Objective: find the biaxial strain in the (010) plane at which the strain normal to the plane of Bi4PIO4 (C2/m) reaches 1.42 %, within 0.10 %. Method: PBEsol calculations in GPAW 26.7.0. Only the settings -2, -1, +1 and +2 % can be run.

The first run, at +2 %, gives -1.17 %. Status: too low. Because a crystal that is stretched in a plane usually gets thinner across it, the search moves to +1 %, which yields -0.61 %.

Drawing a straight line through the last two points puts the target near -2.6 %. The run at -2 %, the closest available setting, gives 1.38 %. The target of 1.42 % is met within tolerance, and the search stops here.